Our target is a minimum direct gap of 4.365 eV for MgO (rock salt), within 0.020 eV, and the setting to vary is the biaxial strain in the (001) plane. Each run is a PBE calculation in Quantum ESPRESSO. The calculations can only be run at a fixed set of settings, however: -1.6, -0.8, 0, +0.8 and +1.6 %.

We begin at +1.6 %, which yields 4.250 eV. The search began at an extreme setting, and the result came out too low. That leaves settings on one side only. Trying 0 % next gives 4.472 eV. If the last two results are joined by a straight line, the target lies at about +0.77 %. The nearest setting available, +0.8 %, gives 4.361 eV. This falls within the tolerance of the target, and the search ends after three runs.